Problem: at which thickness of a hydrogen-capped film with (10-10) faces does the electron affinity of SiC (wurtzite) reach 1.8 eV, within 0.1 eV? Calculations with PBEsol in Quantum ESPRESSO answer this. The set of settings for which results can be obtained is limited to 5.3, 8, 10.7 and 13.3 Å.

The search begins at 8 Å, where the value is 2.2 eV. This is too high. One run does not show which way to go, so a second run is made at 10.7 Å. It gives 2.4 eV. Moving away from the target. Reversing to 5.3 Å yields 1.8 eV. This meets the target 1.8 eV within the tolerance. The search ends, having taken three runs.